This search determines the biaxial strain in the (001) plane that gives Mg2GeO4 (spinel) an isotopically pure lattice thermal conductivity at 300 K of 30.58 W/(m K) within 0.40 W/(m K). Each run is a PBEsol calculation in VASP. No runs can be made at settings other than 0, +0.75, +1.5 and +2.25 %.

At 0 %, the first calculation gives 33.10 W/(m K). The first run used the setting at one end of the range. Its value was too high. Only settings on one side are left, so +0.75 % is next. It gives 30.45 W/(m K). This run is within the tolerance. No further settings are tried.